An effective electron mass of 1.332 mₑ, to within 0.020 mₑ, is the aim of a search among 12 crystals that contain tin. Candidates are calculated one at a time with PBEsol in GPAW. Structures relaxed previously with r2SCAN were used for these calculations.

The table below lists the minimum direct gap of the candidates as known from earlier calculations.

| candidate | minimum direct gap (eV) |
|---|---|
| ZrSnS4 (I-4) | 1.414 |
| SrCaSn2O6 (Imm2) | 2.166 |
| BeAg2SnS4 (I-4) | 0.897 |
| Mg3ZnSi2Sn2O12 (P1) | 2.413 |
| Li2BeSnS4 (I-4) | 2.497 |
| SnPbCl2F2 (P4mm) | 2.961 |
| HfSi2SnO8 (P2) | 3.605 |
| SnO2 (P6_222) | 2.044 |
| Si3SnO8 (Fmm2) | 3.649 |
| SnPbI2F2 (P4mm) | 1.716 |
| Na2BeSnS4 (I-4) | 2.322 |
| MgCdSn2P4 (I-4) | 0.815 |

Earlier results for crystals that contain tin show that a larger minimum direct gap mostly goes with a larger effective electron mass. This is used to guide the choice.

The search starts with ZrSnS4, giving 0.653 mₑ.

The result falls short of the target, and a candidate with a larger minimum direct gap is therefore chosen, namely Si3SnO8 (3.649 eV). It yields 1.321 mₑ.

This crystal matches the target of 1.332 mₑ, and the search is stopped.